Using PBE in VASP, we calculate the volume per atom of 10 crystals that contain cadmium one by one until we find a volume per atom of 20.8 Å³ within 0.7 Å³.

As a guide we use the mean atomic mass, known for all candidates and listed below.

| candidate | structure | mean atomic mass (u) |
|---|---|---|
| Mg5CdTe6 | P-4m2 | 83.29 |
| GaCd | rock salt | 91.07 |
| CdS | Immm | 72.23 |
| Zn2CdO3 | P3m1 | 48.53 |
| GaCd2 | I4/mmm | 98.18 |
| CdHg2Se3 | I-4m2 | 125.08 |
| MgCd3O4 | Cmmm | 53.19 |
| Cd3O | R32 | 88.31 |
| Cd4W | Im-3m | 126.70 |
| BeCd4Te | P6/mmm | 97.71 |

For crystals that contain cadmium, earlier results suggest a simple rule: a higher mean atomic mass usually means a larger volume per atom. We let this rule steer the search.

For Mg5CdTe6, the first crystal we calculate, the volume per atom is 34.8 Å³.

The value exceeds the target. Next is Zn2CdO3, with a lower mean atomic mass, namely 48.53 u. The calculation gives 13.8 Å³.

Drawing a straight line through the last two results, we expect the target at a mean atomic mass of roughly 60.12 u. We take MgCd3O4 (53.19 u) and obtain 12.7 Å³.

For MgCd3O4 the rule of thumb fails, since its result lies further from the target. Other factors besides the mean atomic mass matter, and the search continues. With the value too low, the next choice is CdS, which has a higher mean atomic mass of 72.23 u and gives 20.9 Å³.

That makes it the crystal we set out to find.